For Ti2TaNbN4 (R3m), the biaxial strain in the (0001) plane is varied until the strain normal to the plane equals -1.6 % within 0.2 %. Each run is a PBEsol calculation in VASP 6.6.1. Only the settings -1.6, -0.8, +0.8 and +1.6 % can be run.

Starting at -0.8 %, the calculation gives 0.8 %.

Value so far: too high. Known behaviour: a crystal that is stretched in a plane usually gets thinner across it. Next setting: +1.6 %, result -1.6 %. This is within tolerance of the target, and the search ends.